### Worked example: finding the biaxial strain in the (001) plane at which TiPtSi2 (Pmn2_1) reaches a chosen density

The task: find the biaxial strain in the (001) plane at which TiPtSi2 (Pmn2_1) has a density of 8.563 g/cm³, give or take 0.010 g/cm³. Each trial is a PBE calculation run in VASP. For this exercise, a calculation can be done at -1.5, -0.75, 0, +0.75 and +1.5 %, but not in between or beyond these values.

At 0 %, the first calculation gives 8.497 g/cm³.

With the result too low, we use a piece of physics: stretching a crystal usually lowers its density. That puts the next setting at -1.5 %, and the calculation gives 8.626 g/cm³.

Drawing a straight line through the last two points, we expect the target near -0.77 %. We run the closest setting, -0.75 %, and get 8.564 g/cm³.

The result falls within the tolerance, so the search is finished after three runs.